Exercise: find the biaxial strain in the (001) plane for which the minimum direct gap of Si2N2O (Cmc2_1) equals 4.95 eV to within 0.02 eV. We use PBEsol, as implemented in VASP 6.6.1. The calculations are limited to the settings 0, +1, +2 and +3 %.

Step 1: run at +3 %. The value is 4.51 eV. A first result below the target at the outermost setting leaves only one direction open. The search therefore turns to +1 % and finds 4.80 eV. We draw a straight line through the last two results. It meets the target near 0.0 %. We run at 0 %, the closest setting, and get 4.94 eV. This is within the tolerance. The search ends here.